Calculations with PBEsol in VASP were used to find the share of In replaced by Sc at which the lattice parameter a of GaInN2 (Cm) came to 12.07 Å, to within 0.04 Å. Runs were available for 0, 25, 50, 75 and 100 %, and only for these.

The run at 50 % came first and yielded 12.17 Å. Since the result was too high and a single run gave no direction, a second run followed at 25 %. The result was 12.26 Å. A linear estimate from the last two runs put the target at about 78 %. The run was made at 75 %, the closest setting available, and gave 12.07 Å. With this the target of 12.07 Å was met within the tolerance, and the search stopped.

Every run mentioned above appears in the table that follows, ordered as it was carried out.

```
share replaced (%),a (Å)
50,12.17
25,12.26
75,12.07
```